Choice of a crystal with a prescribed volume per atom from crystals of space group Immm

The question here is which of 10 crystals of space group Immm has a volume per atom of 26.1 Å³, within 0.9 Å³. I calculated the volume per atom for one candidate at a time with r2SCAN in the unnamed code. The search draws on the known mean atomic mass of each candidate, given in this table.

\begin{tabular}{lr}
\hline
candidate & mean atomic mass (u) \\
\hline
SnO3 & 41.7 \\
Sr2CuO3 & 47.8 \\
Sc2Al & 39.0 \\
Ba2BiSb2 & 145.4 \\
Sr2CdPt2 & 135.6 \\
La2FeCo2C & 77.3 \\
YSe2 & 82.3 \\
Br & 79.9 \\
Cs2O2 & 74.5 \\
Rb2BiSb2 & 124.7 \\
\hline
\end{tabular}

Among crystals of space group Immm, a higher mean atomic mass has mostly gone with a larger volume per atom in earlier results. This guided the choice of candidates.

I began with Rb2BiSb2, which gave 38.4 Å³. To bring the value down, I chose Cs2O2, whose mean atomic mass is lower at 74.5 u. Its result was 26.3 Å³. Its value matches the target of 26.1 Å³ within the tolerance, so this is the crystal I was looking for.